The question is which biaxial strain in the (0001) plane brings the volume per atom of SiGe (P-3m1) to 21.31 Å³, within 0.06 Å³. Calculations with r2SCAN in VASP answer it. The available settings are limited to 0, +1, +2 and +3 %.

Starting at +1 %, the calculation gives 21.72 Å³.
Current result: too high. Because stretching a crystal usually gives it more volume, the search moves to 0 %. Result: 21.34 Å³.
This meets the target of 21.31 Å³ within tolerance, so no further runs are needed.